From 12 crystals that contain tungsten, a crystal is to be identified whose maximum zone-centre phonon frequency without LO shift is 204 cm⁻¹, within 20 cm⁻¹. The maximum zone-centre phonon frequency without LO shift is obtained one candidate at a time from PET-OMat-S calculations in UPET. The following table gives the mean atomic mass of all candidates, as known beforehand.

| candidate | mean atomic mass (u) |
|---|---|
| AgIrW2 (Pmm2) | 166.94 |
| VW2N3 (P-6m2) | 76.77 |
| AgW4 (Fmmm) | 168.65 |
| WMo3 (P2_1/m) | 117.92 |
| Nb3Co6CuW3 (Cm) | 95.95 |
| V7WN8 (P-3m1) | 40.78 |
| Ni2WSb (Heusler) | 105.75 |
| HfW5Si9 (Fmm2) | 90.03 |
| HfV2WN2 (P4mm) | 82.04 |
| WSnO5 (Cc) | 54.65 |
| Li2WSnS6 (R3) | 50.88 |
| Ta3Al2W3C4 (P-3m1) | 99.70 |

Among crystals that contain tungsten, the maximum zone-centre phonon frequency without LO shift has in earlier results mostly fallen as the mean atomic mass rises, and the search is guided accordingly.

For Ta3Al2W3C4, the first candidate, the calculation gives 688 cm⁻¹. To lower the result, the search moves to a higher mean atomic mass: AgIrW2, with 166.94 u, gives 217 cm⁻¹. As this agrees with the target value of 204 cm⁻¹ within the tolerance, this crystal is the one sought.